The question was which of 8 crystals of four elements has a formation energy of −0.741 eV/atom, within 0.040 eV/atom. I calculated the formation energy one candidate at a time with optB86b-vdW in VASP 6.6.1.

Each candidate's mean atomic mass was known in advance:

<table>
<tr><th>candidate</th><th>structure</th><th>mean atomic mass (u)</th></tr>
<tr><td>Na2CaIN</td><td>P4/mmm</td><td>45</td></tr>
<tr><td>MnNiPdPt</td><td>Pmmm</td><td>104</td></tr>
<tr><td>Hf3Al2W3C4</td><td>P3m1</td><td>99</td></tr>
<tr><td>InCoAgPd</td><td>P3m1</td><td>97</td></tr>
<tr><td>SiGeN2O</td><td>Cc</td><td>29</td></tr>
<tr><td>TaCd2SbAs4</td><td>Pmm2</td><td>103</td></tr>
<tr><td>Al2GaAg3S6</td><td>P31m</td><td>53</td></tr>
<tr><td>FeNiPdPt</td><td>Pmmm</td><td>104</td></tr>
</table>

The guide here was a trend from earlier results for crystals of four elements, in which a higher mean atomic mass mostly comes with a higher formation energy. The first candidate was TaCd2SbAs4, and its formation energy came out as 0.123 eV/atom. To bring the value down, I chose Na2CaIN, with a lower mean atomic mass of 45 u, and it gave −0.793 eV/atom. A straight line through the last two results puts the target at a mean atomic mass of about 48 u. Of the candidates left, Al2GaAg3S6 comes nearest (53 u), and it gave −0.721 eV/atom. Since this is within the tolerance, this crystal is the answer, found after three runs.